Which of 10 films that contain phosphorus has an electron affinity of 4.35 eV, within 0.02 eV? I calculate the electron affinity candidate by candidate with PBE in VASP.

Before starting, I collect the known band gap of each candidate from earlier calculations in a table.

| candidate | crystal structure | film | band gap (eV) |
|---|---|---|---|
| AlGaPN(11-20) | P3m1 | 10.6 Å | 0.4 |
| ZnGeAsP(11-20) | R3m | 4.0 Å | 1.2 |
| P2Te3(010) | Pnma | 3.8 Å | 1.2 |
| Ga2InAs2P(11-20) | P3m1 | 10.3 Å | 0.9 |
| Al3GaSb2P2(11-20) | R3m | 10.4 Å | 0.6 |
| InP(110) | zinc blende | 12.6 Å | 1.0 |
| Al10Ga5As9P6(100) | – | 10 Å, P at the surface | 0.9 |
| Al3Sb2P(100) | I-4m2 | 8.5 Å | 0.7 |
| Al4Sb2AsP(11-20) | R3m | 10.5 Å | 0.6 |
| Ga5SbAs2P2(11-20) | R3m | 6.1 Å | 0.4 |

Guide for the search: among films that contain phosphorus, earlier results show that a larger band gap mostly comes with a smaller electron affinity.

Run 1: Ga5SbAs2P2(11-20), with an electron affinity of 4.69 eV. The last value is too high. I continue with Al3Sb2P(100), whose band gap of 0.7 eV is larger, and get 4.16 eV. With the result below the target, I go to a smaller band gap and calculate Al3GaSb2P2(11-20) (0.6 eV). It gives 4.33 eV. With this crystal the target is met, and I end the search after three runs.